# A search of crystals that contain niobium for a given formation energy

This experiment searches 10 crystals that contain niobium for a formation energy of -1.40 eV/atom, allowing 0.05 eV/atom either way. Each candidate is calculated separately with r2SCAN+D3(BJ), using the unnamed plane-wave code. The mean nearest-neighbour distance of each candidate is known from earlier calculations and is listed in the table below.

| candidate | mean nearest-neighbour distance (Å) |
|---|---|
| NbSO (Pm) | 2.18 |
| NbN (NiAs type) | 2.20 |
| NbW3Te4S4 (Pm) | 2.54 |
| HfTaNb2S8 (C2/m) | 2.47 |
| NbTeSe (P-3m1) | 2.68 |
| TiNbSe (P4/nmm) | 2.64 |
| NbF5 (I4/m) | 1.89 |
| NbWSe2S2 (Cm) | 2.46 |
| Nb2S3O (Pm) | 2.26 |
| NbMo3Se8 (Pmm2) | 2.54 |

A guide for the search comes from earlier results for crystals that contain niobium. Within this group, a larger mean nearest-neighbour distance mostly goes with a higher formation energy.

1. Starting with NbF5, the calculated formation energy is -3.26 eV/atom.
2. Because the last result falls short of the target, HfTaNb2S8 is taken next for its larger mean nearest-neighbour distance of 2.47 Å. Its result is -1.40 eV/atom.

This value satisfies the tolerance, and the search among the crystals stops with this one.